Sought is the one among 15 silicon-doped crystals whose maximum gap near the Fermi level equals 2.16 eV within 0.07 eV. Each candidate is calculated in turn with PBE using the unnamed code. Earlier calculations give the following values of distance to the site's neighbours for the candidates.

```
candidate   crystal structure                                                                defect  mean distance to neighbours (Å)
NaSnP                  Cmc2_1   Si-doped, +1% biaxial strain in the (10-10) plane, cell of 24 atoms                           2.8338
AlGa5N6                    Cm                                            Si-doped, cell of 48 atoms                           1.7933
AlGa4In3P8                 Pm                                            Si-doped, cell of 32 atoms                           2.3298
CsPH2O4                P2_1/m                                            Si-doped, cell of 32 atoms                           1.6414
BSb               zinc blende                                            Si-doped, cell of 32 atoms                           2.5399
AlGa5As6                   R3                                            Si-doped, cell of 24 atoms                           2.4278
MgGeP2                 Pna2_1                                            Si-doped, cell of 32 atoms                           2.2732
Al2Os                  I4/mmm   Si-doped, −1.6% biaxial strain in the (001) plane, cell of 48 atoms                           2.7899
AlInO3                    R3c                                            Si-doped, cell of 40 atoms                           1.8488
InAlN2                   P3m1  Si-doped, +1.5% biaxial strain in the (0001) plane, cell of 36 atoms                           1.8029
AgBiP2S6                    –                                     Si-doped, sheet, cell of 30 atoms                           2.1661
In2O3                    R-3c                                            Si-doped, cell of 30 atoms                           1.8843
Al3Ga5N8                 P3m1                                            Si-doped, cell of 48 atoms                           1.7912
ScGaIn2O6                  R3                                            Si-doped, cell of 40 atoms                           1.8580
Al2Ga2AsP3                 Cm                                            Si-doped, cell of 32 atoms                           2.4121
```

Guiding the choice is a trend seen in earlier results for silicon-doped crystals: a larger distance to the site's neighbours mostly goes with a smaller maximum gap near the Fermi level.

A first calculation, for Si-doped NaSnP, yields a maximum gap near the Fermi level of 0.35 eV.

With the value below the target, Si-doped MgGeP2 is tried next for its smaller distance to the site's neighbours of 2.2732 Å. The result is 1.41 eV.

Next is Si-doped In2O3, with a distance to the site's neighbours of 1.8843 Å, closest among the remaining candidates to the estimate of 1.8765 Å from a straight line through the last two results. It gives 0.81 eV.

For Si-doped In2O3, the value moved the wrong way despite the distance to the site's neighbours, which shows that the distance to the site's neighbours does not decide everything. The search continues from here. For Si-doped CsPH2O4, chosen for its smaller distance to the site's neighbours of 1.6414 Å after a result that was too low, the calculation gives 4.83 eV.

According to a straight line through the last two results, the target corresponds to a distance to the site's neighbours near 1.8027 Å. Si-doped InAlN2, whose distance to the site's neighbours of 1.8029 Å is closest among those left, yields 1.11 eV.

Linear estimate from the last two results: a distance to the site's neighbours of about 1.7573 Å. Nearest among those left is Si-doped Al3Ga5N8 with 1.7912 Å. Its result is 2.18 eV.

That is close enough to 2.16 eV, so the search stops after six runs.